**Screening crystals that contain gallium by mean nearest-neighbour distance**

Looking among 11 crystals that contain gallium for a mean nearest-neighbour distance of 2.356 Å within 0.010 Å. Mean nearest-neighbour distance is calculated for one candidate at a time, with HISS+SOC in the unnamed code. Mean atomic mass, already known, for each candidate:

| candidate | mean atomic mass (u) |
|---|---|
| Li2Ga2SeS3 (C2) | 41.1 |
| Al3Ga2InAs6 (P3m1) | 65.4 |
| LiGaS2 (I-42d) | 35.2 |
| LiGaSeS (I2_12_12_1) | 46.9 |
| GaInTe2 (I4/mcm) | 109.9 |
| Al3Ga2InP6 (P3m1) | 43.4 |
| Li2Ga2Se3S (C2) | 52.8 |
| Al2Ga2GeSb2Te (C2) | 79.6 |
| Al3Ga2InN6 (P3m1) | 34.9 |
| Al3Ga2InSb6 (P3m1) | 88.8 |
| LiGaSe2 (I-42d) | 58.7 |

Among crystals that contain gallium, a higher mean atomic mass has mostly gone with a larger mean nearest-neighbour distance in earlier results. The choice follows this.

The first candidate, LiGaSe2, gives 2.434 Å.

The result is too high, so Li2Ga2Se3S follows, its mean atomic mass lower at 52.8 u. Result 2.361 Å.

This crystal meets the target of 2.356 Å within tolerance. Search ends.